## Value of strain along [001] under uniaxial stress giving a required bulk modulus for GaInN2 (P-4m2)

Sought: the strain along [001] under uniaxial stress at which GaInN2 (P-4m2) has a bulk modulus of 157.2 GPa, within 0.4 GPa. Calculated with PBEsol in Quantum ESPRESSO 7.5. No settings other than -2.4, -1.2, 0, +1.2 and +2.4 % are available for runs.

The search starts at 0 %, with a result of 159.4 GPa. The result lies above the target, and a single run gives no direction. The run at +1.2 % gives 156.9 GPa. This is within the tolerance. The search is complete after two runs.